Which of 13 films with (11-20) faces that contain sulfur has a minimum direct gap of 2.619 eV, within a tolerance of 0.060 eV? To answer this, the minimum direct gap of individual candidates is calculated in turn with PBEsol in the unnamed plane-wave code. Earlier calculations provide the mean nearest-neighbour distance for every candidate. These values are collected below.

```
candidate              crystal structure                   film  mean nearest-neighbour distance (Å)
Zn3Hg2S5(11-20)                        –  8 Å, S at the surface                                 2.33
ZnHgSeS(11-20)                      P3m1                  8.1 Å                                 2.39
Zn5Te2Se2S(11-20)                    R3m                  8.1 Å                                 2.42
MgCdS2(11-20)                       P3m1                 12.2 Å                                 2.43
Mg2TeS(11-20)                       P3m1                  4.3 Å                                 2.52
MgCdSeS(11-20)                      P3m1                 16.7 Å                                 2.48
Zn5Se2S3(11-20)                      R3m                  3.9 Å                                 2.26
MgZnCd2S4(11-20)                    P3m1                  8.0 Å                                 2.38
Zn4SeS3(11-20)                      P3m1                  5.7 Å                                 2.28
Zn2SeS(11-20)                       P3m1                  5.8 Å                                 2.30
Cd5SeS4(11-20)                       R3m                  8.3 Å                                 2.48
Rb3Sr3C3S2O7F3(11-20)                  –  8 Å, S at the surface                                 1.87
GeSnSeS(11-20)                       R3m                  6.0 Å                                 2.48
```

Earlier results for films with (11-20) faces that contain sulfur show that those with a larger mean nearest-neighbour distance mostly have a smaller minimum direct gap. This tendency guides the choice of candidates here. The search begins with ZnHgSeS(11-20), for which the calculation gives 1.288 eV. This value is too low, so a crystal with a smaller mean nearest-neighbour distance is considered next: Zn5Se2S3(11-20), whose mean nearest-neighbour distance is 2.26 Å. It gives 2.814 eV. A straight line through the last two results places the target at a mean nearest-neighbour distance of about 2.28 Å. Of the remaining candidates, Zn4SeS3(11-20) comes nearest, with 2.28 Å, and it gives 2.660 eV. With this result, the crystal sought has been found, the target of 2.619 eV having been met after three runs.